Task: find the thickness of a film with (001) faces that gave MgO (rock salt) an electron affinity of 1.144 eV, to within 0.020 eV. The calculations were done with r2SCAN in VASP 6.6.1. Runs could be carried out only at 4.2, 6.3, 8.4 and 10.5 Å, so the search was restricted to these settings.

At 8.4 Å, the first calculation gave 1.202 eV. As the first value was too high and its trend unknown, a second run was made at 4.2 Å, which gave 1.474 eV. The result had moved away from the target, so 10.5 Å, on the opposite side, was tried next, with 1.150 eV as the result. This fell within the tolerance, so the search was complete after three runs.